The target is a uniaxial stress of -0.39 GPa for MgZrBi2 (R-3m), with a tolerance of 0.05 GPa. The setting varied is the strain along [0001] under uniaxial stress. Each run uses PBEsol in SIESTA. The set of possible settings was limited to -1, -0.5, +0.5 and +1 %.

The first run, at -1 %, gives -0.50 GPa.

The value obtained so far is too low. Since more stretching needs more tensile stress, the search moves to -0.5 %. This run gives -0.26 GPa.

Neither -1 % nor -0.5 % gives a result within the tolerance. Their results lie on opposite sides of the target of -0.39 GPa. The closest value is -0.50 GPa, from -1 %. Linear interpolation between them gives approximately -0.77 %.